## Finding the share of P replaced by As at which SiP2O7 (P2_1/c) reaches a chosen effective electron mass

For SiP2O7 (P2_1/c), the question is what share of P replaced by As gives an effective electron mass of 0.712 mₑ, within 0.010 mₑ. Runs at different settings were calculated in CP2K with PBE. No settings other than 25, 50, 75 and 100 % can be used in the calculations.

The search starts at 50 %, where the result is 0.559 mₑ. Because the result is too low and the direction is not yet known, a second run is made at 75 %. This gives 0.490 mₑ. The change went the wrong way. A run at 25 %, on the other side, gives 0.711 mₑ. This meets the target of 0.712 mₑ within the tolerance, and the search ends.